The task: find the biaxial strain in the (0001) plane at which AlBiSb2Te6 (R3m) has a volume per atom of 32.143 Å³, give or take 0.030 Å³. Each trial is a rev-vdW-DF2 calculation run in VASP 6.6.1. Only the settings 0, +0.8, +1.6 and +2.4 % are open to us, so we work with these.

Our first try is at 0 %, and it comes out at 31.724 Å³. With the result too low, we use a piece of physics: stretching a crystal usually gives it more volume. That puts the next setting at +1.6 %, and the calculation gives 32.139 Å³. This meets the target of 32.143 Å³ within the tolerance, which took two runs in all.